I want to find the share of P replaced by N at which GaP (zinc blende) has a mean nearest-neighbour distance of 2.0718 Å, to within 0.0200 Å. The runs use optB88-vdW in SIESTA. Runs are possible only at the following settings: 0, 25, 50, 75 and 100 %.

First run: at 25 %, the value is 2.2017 Å.

The value is too high, but one point does not show the direction. I try 75 % next, which gives 2.0689 Å. The result is within the tolerance, so no further runs are needed. The search took two runs in total.